This search uses r2SCAN in VASP 6.6.1 to find out at which biaxial strain in the (001) plane the density of Ti2SnPb3O9 (Pm) comes to 8.307 g/cm³, within 0.010 g/cm³. For this, the options are 0, +0.75, +1.5 and +2.25 %, with nothing outside that list.

At +1.5 %, the first result is 8.137 g/cm³. The value so far is too low. Since stretching a crystal usually lowers its density, the next run uses 0 %, which gives 8.302 g/cm³. This result is within tolerance, and the search is done.